For 11 aluminium-doped crystals I look for a maximum gap near the Fermi level of 1.998 eV, allowing 0.100 eV. The maximum gap near the Fermi level is calculated in VASP 6.6.1 with PBEsol, one candidate after another.

Earlier calculations give the following values of distance to the site's neighbours for the candidates.

```
candidate  crystal structure                                                                defect  mean distance to neighbours (Å)
ZnS                   P6_3mc  Al-doped, +1.6% biaxial strain in the (0001) plane, cell of 32 atoms                           2.3022
ZnCdSiO4          I2_12_12_1                                            Al-doped, cell of 28 atoms                           1.7675
BaZr2PbO6               Pmm2                                            Al-doped, cell of 40 atoms                           1.8241
HfSnS4                  Imma                                            Al-doped, cell of 24 atoms                           2.4466
Si3Ge3N8                 P-6                                            Al-doped, cell of 28 atoms                           1.8435
ScGa2InO6              P-3m1                                            Al-doped, cell of 30 atoms                           1.8683
CdZnS2                 P-4m2                                            Al-doped, cell of 32 atoms                           2.2975
ZrC                   P6_3mc                                            Al-doped, cell of 36 atoms                           2.0892
SiGe3O8                   C2                                            Al-doped, cell of 24 atoms                           1.7483
ZnSnO3                   R3c                                            Al-doped, cell of 40 atoms                           1.9611
Sc2GaInO6                 R3                                            Al-doped, cell of 40 atoms                           1.9591
```

In earlier results for aluminium-doped crystals, crystals with a larger distance to the site's neighbours mostly had a smaller maximum gap near the Fermi level. I rely on this when picking the next candidate.

Al-doped ZrC comes first and gives 0.593 eV.

To bring the value up I take Al-doped ZnCdSiO4, whose distance to the site's neighbours of 1.7675 Å is smaller. It yields 1.982 eV.

This is the crystal I was looking for.